# Finding a crystal with a set minimum direct gap among crystals that contain barium

We are looking among 11 crystals that contain barium for one with a minimum direct gap of 3.794 eV, to within 0.100 eV. Each candidate is calculated separately with PBEsol0 in VASP 6.6.1. We did not relax the structures again here. They come from an earlier relaxation with PBEsol. The table below lists the mean atomic mass of each candidate, which is already known.

<table>
<tr><th>candidate</th><th>structure</th><th>mean atomic mass (u)</th></tr>
<tr><td>BaTe</td><td>rock salt</td><td>132.5</td></tr>
<tr><td>BaPbO3</td><td>Imma</td><td>78.5</td></tr>
<tr><td>Ba2HfTiO6</td><td>P4/mmm</td><td>59.7</td></tr>
<tr><td>Ba2ScNbO6</td><td>Fm-3m</td><td>50.9</td></tr>
<tr><td>Ba2TiSnO6</td><td>P4/mmm</td><td>53.7</td></tr>
<tr><td>BaTi2PbO6</td><td>Pmm2</td><td>53.6</td></tr>
<tr><td>BaLaBiI8</td><td>C2</td><td>136.4</td></tr>
<tr><td>BaS</td><td>rock salt</td><td>84.7</td></tr>
<tr><td>BaSrZr2O6</td><td>Pmm2</td><td>50.3</td></tr>
<tr><td>Ba3ZrTi2O9</td><td>P4/mmm</td><td>49.5</td></tr>
<tr><td>Ba2LaNbO6</td><td>C2/m</td><td>60.2</td></tr>
</table>

To pick candidates we lean on earlier results for crystals that contain barium: those with a higher mean atomic mass mostly have a smaller minimum direct gap.

Our first calculation is for BaTe: 3.291 eV. To bring the value up we choose a lower mean atomic mass: BaS has 84.7 u and gives 3.811 eV. That is close enough to 3.794 eV, and this crystal is the one we were after.